Finding the biaxial strain in the (001) plane that gives TiRu2W (P4/mmm) the wanted strain normal to the plane

To find at which biaxial strain in the (001) plane the strain normal to the plane of TiRu2W (P4/mmm) comes to −3.211 %, within 0.300 %, we ran calculations with PBEsol in VASP 6.6.1. The available settings are limited to -3, -1.5, +1.5 and +3 %, and no runs are possible between or beyond them.

We start at +1.5 %, which gives −1.490 %.

So far the result is too high. It is known that a crystal that is stretched in a plane usually gets thinner across it, and this points to +3 % as the next setting. That run gives −3.065 %. The value falls within the tolerance of the target, which completes the search in two runs.